Which of 14 crystals that contain tantalum has a formation energy of −0.464 eV/atom, within 0.100 eV/atom? We calculate the formation energy for one candidate at a time, with PBEsol in VASP 6.6.1. Earlier calculations give the volume per atom of each candidate. The table below lists them.

```
candidate     structure  volume per atom (Å³)
Ta3Nb3GaPt          R-3                16.864
Ti2TaNbSi8         Amm2                14.263
Hf6Ta2Si2GeC         C2                16.703
Sr2TaGaO6         Fm-3m                12.267
LiTa2AuO6            R3                11.431
TaMnC             I-4m2                11.919
ScTaPb2O6          Imm2                13.579
TaAlO4            P-4m2                 9.761
Li4TaV2BiO12         R3                10.135
Ta3Mo2             Fmmm                16.644
Ta2SiC           P4/mmm                13.791
TaGaCu2         Heusler                13.678
Ti4TaN5           P-6m2                 9.799
LiTa2O5            Pnma                12.515
```

Earlier results hold a useful hint for crystals that contain tantalum. Those with a larger volume per atom tend to have a higher formation energy. So the volume per atom guides the search.

First we calculate ScTaPb2O6. Its formation energy is −2.457 eV/atom. This is too low. So we pick a crystal with a larger volume per atom: Ta3Nb3GaPt, with 16.864 Å³. It gives −0.303 eV/atom. A linear estimate through the two most recent results gives a volume per atom of about 16.618 Å³. Of the candidates still available, Ta3Mo2 lies nearest at 16.644 Å³, and its result is −0.057 eV/atom. The rule of thumb did not work for Ta3Mo2. Its result lies further from the target. The volume per atom is only part of the story. We go on. To lower the result, a crystal with a smaller volume per atom is required, and Ti2TaNbSi8, with 14.263 Å³, is selected. It gives −0.554 eV/atom. This crystal meets the target of −0.464 eV/atom. The search ends after four runs.